This search finds the thickness of a film with (010) faces that brings the work function of ZrWSi2 (Pmc2_1) to 3.463 eV, with a tolerance of 0.002 eV. All runs were done with PBE in VASP 6.6.1. Keep in mind that the calculations are available at 5, 10, 15 and 20 Å and at no other settings.

Starting at 20 Å, we obtain 3.457 eV. We began at the edge of the range of settings, and the value fell short. The search can only continue on the remaining side, and the next candidate is 15 Å, giving 3.462 eV. This is acceptably close to the target of 3.463 eV, so the search is complete.